# Estimated Vickers hardness among crystals that contain arsenic

Among 11 crystals that contain arsenic, find one with an estimated Vickers hardness of 3.81 GPa to within 0.06 GPa. Each candidate needs its own MACE-MPA-0 calculation in MACE.

Below is the formation energy for each candidate. These values come from earlier calculations.

```
candidate,structure,formation energy (eV/atom)
GaIn3SbAs3,Amm2,-0.186
AlGa4As5,R3m,-0.379
AlGa3SbAs3,P3m1,-0.289
In8Sb3As3P2,P3m1,-0.167
AlGa2In2SbAs4,Cm,-0.273
Al2SbAs,P3m1,-0.293
Al2Ga2Sb3As,P-4m2,-0.198
Al2Ga2In2SbAs5,C2,-0.295
Al8In2Sb4AsP5,Cm,-0.329
Al2In4Sb3As3,C2,-0.210
Ga2In3Sb4As,R3m,-0.121
```

Earlier work on crystals that contain arsenic helps here. In those crystals, the estimated Vickers hardness mostly falls as the formation energy rises. So we pick candidates accordingly.

The first candidate is AlGa4As5. Its estimated Vickers hardness comes out at 5.09 GPa.

Too high. The next candidate should have a higher formation energy. We take Al2In4Sb3As3 (-0.210 eV/atom), which gives 3.21 GPa.

The last two results, joined by a straight line, point to a formation energy of roughly -0.264 eV/atom. Next: AlGa2In2SbAs4 (-0.273 eV/atom), result 3.84 GPa.

This crystal meets the target of 3.81 GPa. The search is complete.